This problem asks for the pressure that brings the change in volume per atom of Cd3Pb3B2C2 (P-6m2) to -15.28 %, within 0.50 %. Each run is a PBE calculation in VASP. Only the settings 4, 8, 12 and 16 GPa are available for the runs.

The search begins at 4 GPa, where the result is -5.35 %. The first run, at the extreme setting, gave a value that was too high, which leaves only one direction open. The run at 8 GPa comes next and yields -9.32 %.

Since the last step went the right way but fell short, the next run is at 16 GPa. It yields -15.23 %. This result is acceptable within the tolerance, which ends the search.